Our task is to find, among 11 crystals of four elements, a crystal whose mean nearest-neighbour distance is 2.472 Å, within 0.030 Å. We use PBE in GPAW and calculate one candidate after another.

For every candidate, the mean atomic mass is known in advance:

\begin{tabular}{lr}
\hline
candidate & mean atomic mass (u) \\
\hline
MgPbSeS (Pmm2) & 85.63 \\
LuScP2O8 (I-4m2) & 34.16 \\
AlIn2AsP2 (Cm) & 65.58 \\
MgZn5TeS5 (P3m1) & 53.26 \\
CsRbClF (P4mm) & 68.21 \\
BaBIF4 (F-43m) & 50.15 \\
Sr2ScBiO6 (Imm2) & 52.52 \\
MgZnSiO4 (Imma) & 25.97 \\
AuSn2PO6 (Pmm2) & 56.14 \\
Ca2ZnCdO4 (P-42m) & 40.24 \\
NiIrSiGe (P2\_1/m) & 87.91 \\
\hline
\end{tabular}

Earlier results tell us something useful about crystals of four elements: when the mean atomic mass is higher, the mean nearest-neighbour distance is mostly larger as well. This guides which candidate we pick.

We begin with BaBIF4, and the result is 1.995 Å. We are below the target, which points to a higher mean atomic mass. The next candidate is CsRbClF, with a mean atomic mass of 68.21 u, and it gives 2.947 Å. If we draw a straight line through the last two results, the target falls at a mean atomic mass of about 59.20 u. The closest remaining candidate is AuSn2PO6 (56.14 u), which gives 1.921 Å. Following a straight line through the two latest results, we want a mean atomic mass near 62.62 u. AlIn2AsP2, with 65.58 u, is the closest one left. It gives 2.488 Å. This is the one we were after, with the target of 2.472 Å met, and the search ends after four runs.